Target: density of states near the Fermi level of 0.60 states/eV per atom, within 0.03 states/eV per atom, among 10 films with (11-20) faces. Method PBE, program Quantum ESPRESSO, one candidate per run.

Values of mean nearest-neighbour distance for the candidates are known from earlier calculations and are given in the following table.

| candidate | crystal structure | film | mean nearest-neighbour distance (Å) |
|---|---|---|---|
| CuRh(11-20) | WC type | 5.3 Å | 2.550 |
| MoN(11-20) | P6_3/mmc | 4.3 Å | 2.070 |
| ZrMoN2(11-20) | P-6m2 | 6.0 Å | 2.070 |
| NbMo2N3(11-20) | – | 9 Å, Nb at the surface | 2.132 |
| Ni2SeS(11-20) | P-6m2 | 5.4 Å | 2.286 |
| TaC(11-20) | P6_3/mmc | 3.7 Å | 2.043 |
| MoC(11-20) | WC type | 5.8 Å | 2.090 |
| NbSiC2(11-20) | P6_3mc | 6.4 Å | 1.892 |
| ZrTiCS(11-20) | R3m | 5.0 Å | 2.250 |
| NiRu(11-20) | R-3m | 5.2 Å | 2.476 |

Previous results show that, for films with (11-20) faces, the mean nearest-neighbour distances and densities of states near the Fermi level mostly rise together: a larger mean nearest-neighbour distance goes with a higher density of states near the Fermi level. The choice was made accordingly. The first candidate is NiRu(11-20). Its density of states near the Fermi level comes out as 2.16 states/eV per atom. Too high. Next is NbSiC2(11-20), whose mean nearest-neighbour distance is smaller (1.892 Å). Result: 0.32 states/eV per atom. The target corresponds, by a straight line through the two latest results, to a mean nearest-neighbour distance of about 1.981 Å. TaC(11-20) is closest at 2.043 Å. It gives 0.60 states/eV per atom. This matches the target within the tolerance, and the search ends with this crystal.